Screening crystals that contain lanthanum for a target effective hole mass

Among 9 crystals that contain lanthanum, a crystal with an effective hole mass of 1.167 mₑ, within 0.020 mₑ, was sought. Candidates were calculated one after another using r2SCAN in VASP.

Earlier calculations had already given band gap for every candidate. These values are listed below.

| candidate | band gap (eV) |
|---|---|
| LaScAlN3 (P3m1) | 0.3 |
| La2TaNbO8 (P2) | 4.0 |
| La2LuAl3O9 (P-3m1) | 3.9 |
| La4LuSc3O12 (P-1) | 4.4 |
| LaLuY2O6 (Pm) | 4.4 |
| La4HfTi3O14 (R-3m) | 3.4 |
| LaAl2BiO6 (P4/nbm) | 3.4 |
| LaMnSbO (P4/nmm) | 0.7 |
| CsLaSe2 (R-3m) | 2.5 |

The choice was guided by earlier results for crystals that contain lanthanum: in most of them, a larger band gap came with a larger effective hole mass.

The first candidate was La4HfTi3O14, with an effective hole mass of 0.693 mₑ.

To bring the value up toward the target, La4LuSc3O12 was taken next for its larger band gap of 4.4 eV. The result was 1.156 mₑ.

This crystal was within the tolerance of the target, and the search ended after two runs.